We look for a crystal with a volume per atom of 22.385 Å³, within 0.800 Å³. There are 13 crystals of space group C2/m to choose from. Each candidate is calculated on its own, with PET-MAD-S 1.6 in UPET 0.3.1.

We already know the mean atomic mass of all candidates. The table gives it.

```
candidate      mean atomic mass (u)
GeSnBi2Sb2Te8                   134
La2SeNF                          78
K2WO4                            47
AlBAs2                           47
Sc2AlN3                          26
Zn2Pb3Te4Se                     134
Pt3Te2Se4                       128
Cd2As2O7                         44
AgPS3                            47
VInO4                            38
TaMoN2                           76
Y2ScAlN4                         38
Hf2SiGeO8                        49
```

This rule holds for crystals of space group C2/m in earlier results: if the mean atomic mass is higher, the volume per atom is mostly larger too. It guides the search. Candidate 1 is Y2ScAlN4. We get a volume per atom of 12.258 Å³. This falls short. We try La2SeNF, with a higher mean atomic mass of 78 u. It gives 22.183 Å³. So this crystal is the one we wanted. We stop.